Goal: find which of 12 crystals that contain iodine comes to a density of 4.549 g/cm³, within 0.070 g/cm³. I ran PET-MAD-S 1.6 in UPET 0.3.1, one candidate after another.

The candidates, with their known mean atomic mass:

| candidate | structure | mean atomic mass (u) |
|---|---|---|
| Cu3I2Br | Cm | 87 |
| Cs2AgBiI4Br2 | I4/mmm | 125 |
| MgScS2I | I-4m2 | 52 |
| RbCdH2I3O | Cc | 75 |
| Bi2SeSI2 | Pmc2_1 | 130 |
| Cu3I2Br | Cc | 87 |
| Cu4IBr3 | P-43m | 78 |
| Cs4Au4I7Br5 | Cmm2 | 130 |
| Cs2TiWI6 | P-3m1 | 126 |
| SnSb2P2I2 | R3m | 97 |
| BaMgI2F2 | Cm | 76 |
| CsPbIBr2 | Pmn2_1 | 125 |

Earlier results for crystals that contain iodine show that those with a higher mean atomic mass mostly have a higher density. I used this to guide the choice.

First candidate: Cu3I2Br (Cc), with 5.664 g/cm³. Above the target, so I went to a lower mean atomic mass. MgScS2I (52 u) gives 3.223 g/cm³. A straight line through the last two results puts the target at a mean atomic mass of about 71 u. The nearest candidate left is RbCdH2I3O (75 u), and it gives 4.034 g/cm³. Below the target, so I went to a higher mean atomic mass. Cu4IBr3 (78 u) gives 5.435 g/cm³. To bring the value down I chose BaMgI2F2, with a lower mean atomic mass (76 u). It gives 4.556 g/cm³. This crystal is the match, and the search is finished after five runs.